Question: at which share of Sn replaced by Ge does the density of SnC (wurtzite) reach 6.8 g/cm³, within 0.1 g/cm³? Calculations with LDA in CP2K 2026.2 answer it. Runs are available only at 0, 16.7, 50, 83.3 and 100 %.

The search starts at 0 %. The result is 7.1 g/cm³. The first run sat at an extreme setting and came out too high. That leaves settings on one side only. 50 % is next. It gives 6.8 g/cm³. This is within the tolerance. The search ends.